**Screening point defects in crystals that contain phosphorus for a target change in volume per atom**

The question here is which of 9 point defects in crystals that contain phosphorus has a change in volume per atom of -1.871 %, within 0.040 %, where the change in volume per atom is calculated with PBE in the unnamed code one candidate at a time. For each candidate, the distance to the site's neighbours is known from earlier work, and the table below summarises it.

<table>
<tr><th>candidate</th><th>crystal structure</th><th>defect</th><th>mean distance to neighbours (Å)</th></tr>
<tr><td>AlGaAsP</td><td>I2_12_12_1</td><td>Sn-doped, cell of 32 atoms</td><td>2.63</td></tr>
<tr><td>Ga2In2AsP3</td><td>Cmm2</td><td>Sb-doped, cell of 32 atoms</td><td>2.69</td></tr>
<tr><td>Zr2Co6Cu6P7</td><td>Pm</td><td>14.3% C</td><td>2.29</td></tr>
<tr><td>Al2GaInAsP3</td><td>Cm</td><td>Mg-doped, cell of 48 atoms</td><td>2.52</td></tr>
<tr><td>Al4SbAsP2</td><td>Pm</td><td>12.5% Si</td><td>2.48</td></tr>
<tr><td>AlGa2AsP2</td><td>P3m1</td><td>Se-doped, cell of 24 atoms</td><td>2.56</td></tr>
<tr><td>InCuPI</td><td>I2_12_12_1</td><td>25% Pd</td><td>2.29</td></tr>
<tr><td>TaNb2P3</td><td>P-6m2</td><td>Hf-doped, cell of 24 atoms</td><td>2.59</td></tr>
<tr><td>Ga6Sb2AsP3</td><td>C2</td><td>In-doped, cell of 36 atoms</td><td>2.67</td></tr>
</table>

The choice is guided by a pattern seen in earlier results for point defects in crystals that contain phosphorus: a larger distance to the site's neighbours mostly comes with a larger change in volume per atom. A first calculation for Mg-doped Al2GaInAsP3 gives a change in volume per atom of 0.597 %. The target lies below this value. The next crystal should have a smaller distance to the site's neighbours, and Zr2Co6Cu6P7 with 14.3% C, at 2.29 Å, is chosen. Its result is -1.844 %. This crystal therefore fulfils the search, which ends after two runs.